## Finding the biaxial strain in the (0001) plane at which GeBi2Sb2Se7 (P3m1) reaches a target mean nearest-neighbour distance

I ask at which biaxial strain in the (0001) plane the mean nearest-neighbour distance of GeBi2Sb2Se7 (P3m1) reaches 2.8907 Å, within 0.0010 Å, and answer this with rVV10 calculations in the unnamed plane-wave code. For this question I was limited to -1, -0.5, 0, +0.5 and +1 %.

The initial run at −1 % gives a value of 2.8853 Å. At this point my result was too low. It is known that stretching a crystal usually moves its atoms apart, so the next setting I chose was −0.5 %, and it yielded 2.8904 Å. This is close enough to 2.8907 Å to meet the tolerance, and I stopped there.